Which pressure brings the mean nearest-neighbour distance of ScNiSb (half-Heusler) to 2.6070 Å within 0.0040 Å? Runs with PBEsol in VASP answer this. The search is limited to 0, 2.5, 5, 7.5 and 10 GPa. Runs at other settings are not possible.

A first calculation at 0 GPa returns 2.6136 Å. The value so far is too high. Since pressure usually brings the atoms closer together, the next setting is 5 GPa. It gives 2.5792 Å. The results at 0 GPa and 5 GPa bracket the target. The run at 2.5 GPa, in between, gives 2.5955 Å. We found no setting within the tolerance. The target of 2.6070 Å lies between the values for 0 GPa and 2.5 GPa. Of these, 0 GPa is closer, at 2.6136 Å. Interpolating between the two gives roughly 0.9 GPa.